How the pressure was adjusted to set the change in volume per atom of ScTa2GaO8 (Imm2)

We searched for the pressure at which ScTa2GaO8 (Imm2) had a change in volume per atom of -3.5 %, allowing a deviation of 0.2 %. All runs used PET-OMat-S in UPET. We could only run calculations at 2.5, 5, 7.5 and 10 GPa, so we limited the search to these settings.

We began with a run at 5 GPa, which gave -2.4 %. Too high. One run did not tell us the direction, so we made a second one at 2.5 GPa and got -1.2 %.

The last two runs defined a straight line, which met the target at about 7.3 GPa. We chose 7.5 GPa as the nearest setting, and it gave -3.5 %. The value lay within the tolerance, and the search was complete after three runs.